The aim here is to find the share of In replaced by Cd at which the lattice parameter a of SrAl2InSb (P3m1) reaches 4.35 Å within 0.01 Å, using PBEsol calculations in VASP. Runs are available at 0, 33.3, 66.7 and 100 % and at no other settings, which means the setting in question can only be one of these.

The initial run is made at 0 % and gives 4.52 Å.

With the first run placed at an extreme setting and its result too high, the remaining choices all lay on one side of it. The search therefore continued with 66.7 %, and the result there was 4.42 Å.

The result moved toward the target without reaching it, so the search goes on to 100 %, where the value is 4.35 Å.

That is close enough to 4.35 Å to fall within the tolerance, and no further runs were needed.